## Finding the biaxial strain in the (0001) plane that gives TiSi4C5 (R3m) a wanted mean nearest-neighbour distance

The task: find the biaxial strain in the (0001) plane at which TiSi4C5 (R3m) has a mean nearest-neighbour distance of 1.8948 Å, to within 0.0010 Å. Each run is a PET-MAD-S 1.6+D3(BJ) calculation in UPET. Keep in mind that runs can be done at -2, -1, 0, +1 and +2 % and nowhere in between.

The first run, at 0 %, gives 1.8903 Å.

Because stretching a crystal usually moves its atoms apart, a value that is too low points to +2 %. That run gives 1.8991 Å.

Draw a straight line through the last two results: it hits the target near +1.0 %. The nearest setting we can use is +1 %, and it gives 1.8953 Å.

This meets the target within the tolerance, and the search ends.